This section determines the thickness of a film with (010) faces at which SrW2O6 (C2/m) has a band gap of 1.934 eV, to within 0.070 eV, using r2SCAN calculations in the unnamed plane-wave code. I could run the calculations only at the following settings: 4.4, 8.8, 13.2 and 17.6 Å.

The first run, at 4.4 Å, gave 2.999 eV.

Since the first result, taken at the outermost setting, was too high, only one direction was left to explore. The next run used 8.8 Å and returned 1.955 eV.

Since this value lies within the tolerance, no further runs were needed, and the search took two runs in total.